This section describes a search for the pressure that brings the lattice parameter a of AlAg (Cmmm) to 2.8602 Å, within 0.0020 Å. All runs use r2SCAN in GPAW. Runs can be carried out at 0, 2.5, 5 and 10 GPa only.

A first calculation is carried out at 0 GPa. It gives 2.8853 Å. With the value too high, the relation that pressure usually shortens the lattice parameters determines the side on which to continue. The run at 2.5 GPa returns 2.8719 Å. A straight line through the last two runs reaches the target at about 4.7 GPa. The nearest available setting is 5 GPa, which gives 2.8591 Å. This result is within the tolerance, and the search ends after three runs.

A complete record of the runs described above, in the order of execution, is given below.

| pressure (GPa) | a (Å) |
|---|---|
| 0 | 2.8853 |
| 2.5 | 2.8719 |
| 5 | 2.8591 |